## Determination of the pressure that yields a prescribed Fermi velocity in MnTe (NiAs type)

Calculations with PBEsol in VASP are used to find the pressure for which MnTe (NiAs type) attains a Fermi velocity of 3.206 ×10⁵ m/s, to within 0.020 ×10⁵ m/s. The settings considered here are restricted to 0, 1, 2 and 3 GPa.

The first run, at 2 GPa, yields 3.131 ×10⁵ m/s. Since the value is too low and the direction of change is not yet known, a second calculation is carried out at 3 GPa, yielding 2.970 ×10⁵ m/s. The previous step was in the wrong direction. The next run is therefore made at 1 GPa, on the opposite side, and gives 3.211 ×10⁵ m/s. With this value, the target of 3.206 ×10⁵ m/s is met within the tolerance, so the search was ended after three runs.